### Finding a crystal with a wanted volume per atom among crystals that contain oxygen

Target: a volume per atom of 13.65 Å³, within 0.20 Å³, among 13 crystals that contain oxygen. Candidates are computed one by one using MACE-MPA-0+D3(BJ) in MACE 0.3.16.

Candidates and their mean atomic mass, known beforehand:

| candidate | structure | mean atomic mass (u) |
|---|---|---|
| Ca2TiSnO6 | P4mm | 34 |
| Si2N2O | Cmc2_1 | 20 |
| ZrTiGe2O8 | P2 | 34 |
| GeC2O6 | C222 | 21 |
| Ba3ZrTi2O9 | Cmmm | 50 |
| Sr2ZrTiO6 | P4mm | 41 |
| SrTiO3 | P6_3/mmc | 37 |
| K3Ca2SbO6 | Fddd | 35 |
| CaTaSbO6 | F-43m | 49 |
| ZrHfSi2O8 | I-4m2 | 38 |
| Zn5Hg3O8 | Pm | 66 |
| SiP2O7 | P2_1/c | 20 |
| GeO2 | P6_322 | 35 |

Among crystals that contain oxygen, a higher mean atomic mass has mostly gone with a larger volume per atom in earlier results. The choice follows this.

Starting with ZrHfSi2O8, the volume per atom comes out as 11.01 Å³.

Since the value is too low, we pick Ba3ZrTi2O9 with its higher mean atomic mass (50 u) and obtain 13.61 Å³.

This lies close enough to the target of 13.65 Å³, which makes this crystal the answer.